This page tracks a search: what biaxial strain in the (001) plane brings the density of SrRu2PbO6 (I-42m) to 7.692 g/cm³, to within 0.004 g/cm³? The calculations use MACE-MPA-0 in MACE. The workflow accepts only -0.5, 0, +0.5 and +1 % as settings, so the answer has to come from this list.

At 0 %, the first calculation yields 7.751 g/cm³. The current value is too high. Physics tells us that stretching a crystal usually lowers its density. On that basis we pick +1 % next and get 7.694 g/cm³. That is close enough to the target of 7.692 g/cm³, and the search ends.